Dependence of the lattice parameter a of Nb3CrMoN5 (P3m1) on pressure

At which pressure does the lattice parameter a of Nb3CrMoN5 (P3m1) come to 2.8629 Å, within 0.0020 Å? We answer this with PET-MAD-S 1.6 calculations in UPET. Calculations are available only at 0, 3, 6 and 9 GPa.

We begin at 0 GPa, which gives 2.9002 Å. It is known that pressure usually shortens the lattice parameters. As the result was too high, the search moved to 6 GPa and obtained 2.8755 Å. A straight line through the last two runs reaches the target at about 9.1 GPa. The nearest available setting, 9 GPa, gives 2.8637 Å. This value falls within the tolerance, and no further runs are needed.

All runs are collected in the table below, in the order of execution.

| pressure (GPa) | a (Å) |
|---|---|
| 0 | 2.9002 |
| 6 | 2.8755 |
| 9 | 2.8637 |